**A target electron affinity among films that contain tellurium**

Which of 10 films that contain tellurium comes to an electron affinity of 3.09 eV, within 0.05 eV, is found by calculating the candidates one after another with AM05 in SIESTA 5.4.2. Previous calculations have established the band gap of every candidate. These values are collected in the following table.

\begin{tabular}{lrrr}
\hline
candidate & crystal structure & film & band gap (eV) \\
\hline
Hg2TeS(11-20) & R3m & 6.6 Å & 1.2 \\
ZnTe(11-20) & wurtzite & 10.7 Å & 2.1 \\
KInTe2(101) & I4/mcm & 11.3 Å & 1.3 \\
Cd3TeSeS(010) & Cm & 8.7 Å & 1.7 \\
MgTe(10-10) & NiAs type & 7.3 Å & 1.6 \\
SrMgTeSe(11-20) & R3m & 4.3 Å & 2.4 \\
PtTe2(10-10) & CdI2 type & 3.5 Å & 0.5 \\
HgCdTe2(11-20) & P3m1 & 9.2 Å & 1.5 \\
Zn5TeSe2S2(100) & I-4m2 & 6.1 Å & 1.7 \\
Cd3Hg3Te2Se4(11-20) & – & 7 Å, Se at the surface & 1.0 \\
\hline
\end{tabular}

In earlier results for films that contain tellurium, the band gap and the electron affinity have mostly moved in opposite directions, so that a larger band gap meant a smaller electron affinity. The search follows this trend.

We start with Cd3TeSeS(010). Its electron affinity is 3.99 eV. Too high, so we move to a larger band gap. The choice is SrMgTeSe(11-20), whose band gap is 2.4 eV, and its result is 2.15 eV. A linear estimate from the two latest results suggests a band gap of roughly 2.0 eV. Among those not yet tried, ZnTe(11-20) is nearest, with 2.1 eV. Its result is 3.06 eV. That result lies within the tolerance, which makes this crystal the one being sought. The search ends after three runs.